### Crystals of space group Cmm2 that contain phosphorus: screening by volume per atom

Search among 11 crystals of space group Cmm2 that contain phosphorus for one with a volume per atom of 28.28 Å³, with a tolerance of 0.40 Å³. The volume per atom of each candidate is calculated in turn, with PBEsol in VASP 6.6.1. For guidance, the table gives the known mean atomic mass of every candidate.

| candidate | mean atomic mass (u) |
|---|---|
| BaPd2SbP | 101 |
| Ga2In2SbP3 | 73 |
| AlGa3As2P2 | 56 |
| In2B2SbP3 | 58 |
| Y3ZnTlAs2P2 | 83 |
| AlGa3P2N2 | 41 |
| AlIn3Sb2P2 | 85 |
| Mg3Sb2As2P2 | 59 |
| Sc3Al3Ga2P8 | 38 |
| Ga2AsP | 61 |
| AlGaIn2As2P2 | 67 |

Previous data on crystals of space group Cmm2 that contain phosphorus link a higher mean atomic mass to a larger volume per atom in most cases, and that steers which candidate comes next. AlGa3As2P2 is calculated first and gives 21.42 Å³. The result lies below the target, so the search moves to a higher mean atomic mass. AlIn3Sb2P2, at 85 u, gives 28.32 Å³. Close enough to 28.28 Å³. This crystal is the one, found after two runs.